Exercise: setting the band gap of GaAs (zinc blende) by changing the biaxial strain in the (001) plane

At which biaxial strain in the (001) plane does the band gap of GaAs (zinc blende) reach 1.211 eV, within 0.007 eV? We answer this with r2SCAN+D3(BJ) calculations in GPAW. Keep in mind that runs exist for -3, -2, -1 and 0 % only.

The first run, at 0 %, gives 1.078 eV. With −1 %, the next run gives 1.129 eV. This is the only direction left, because the first run used the last setting at one end of the range and its value was too low. A straight line through the last two runs reaches the target at about −2.6 %. The nearest available setting is −3 %, which gives 1.214 eV. The result is within the tolerance, and the search is finished after three runs.